## Screening crystals that contain titanium for a target transverse speed of sound

This section follows a search through 13 crystals that contain titanium for a transverse speed of sound of 5.387 km/s, with a tolerance of 0.100 km/s, where each candidate was calculated in turn with PET-MAD-S 1.6 in UPET.

Each candidate's mean atomic mass, available before the search, appears in the table below.

| candidate | mean atomic mass (u) |
|---|---|
| TiSi4C5 (R3m) | 22.03 |
| Hf2TiCN2 (Pm) | 74.15 |
| Hf2Ti3Mo3N8 (Pm) | 56.28 |
| TiCu4GeSe3S3 (Cm) | 58.98 |
| Ti2ZnSi (Pmmm) | 47.30 |
| Ti4AlInC2 (P-6m2) | 44.66 |
| TiTa3C3 (R3m) | 89.54 |
| TiAlRu2 (Heusler) | 69.25 |
| Zr2HfTi2N5 (R-3m) | 52.67 |
| Ti2VMoN4 (Cm) | 37.33 |
| TiCu2WO6 (R-3) | 45.48 |
| ZrTi2NbN4 (Cmmm) | 41.99 |
| TiAlN2 (R3m) | 25.72 |

The choice of candidates was guided by a trend seen earlier for crystals that contain titanium: where the mean atomic mass is higher, the transverse speed of sound is mostly lower.

The first candidate is Ti4AlInC2, whose transverse speed of sound comes out as 4.501 km/s. To raise the value, the search moves to a lower mean atomic mass and takes TiAlN2 (25.72 u), which gives 5.215 km/s. As the result falls short of the target, TiSi4C5, with a lower mean atomic mass of 22.03 u, is calculated next and gives 6.357 km/s. After three runs, the search closes without finding the crystal. The rule that guided it, applied to the values obtained, calls for a mean atomic mass from 22.03 u to 25.72 u, but no remaining candidate has a mean atomic mass in that range. The closest value came from TiAlN2, which gave 5.215 km/s.